Using PBE+D3(BJ) in CP2K, we calculate the maximum zone-centre phonon frequency without LO shift of 12 crystals of space group P3m1 one by one until a value of 271.2 cm⁻¹, within 10.0 cm⁻¹, is found. For each candidate, the volume per atom from earlier calculations is given below.

| candidate | volume per atom (Å³) |
|---|---|
| Hg2TeS | 30.65 |
| Hg2SeS | 27.97 |
| Al2AsP | 21.52 |
| Al3As2P | 21.93 |
| Ge2SeS3 | 20.06 |
| GaAlAs2 | 22.98 |
| ZnHgSbI | 33.95 |
| In4Se3S | 28.89 |
| GaInAs2 | 25.91 |
| ZnSiN2 | 10.53 |
| Cd2AsCl | 29.28 |
| In2CS | 21.08 |

Among crystals of space group P3m1, a larger volume per atom mostly goes with a lower maximum zone-centre phonon frequency without LO shift, according to earlier results. The search uses this trend.

For Cd2AsCl, the first candidate, the maximum zone-centre phonon frequency without LO shift comes out as 206.5 cm⁻¹.

Since the result falls short of the target, the next candidate has a smaller volume per atom. This is Hg2SeS (27.97 Å³), which gives 265.0 cm⁻¹.

The search is thus complete after two runs, with this crystal as the result.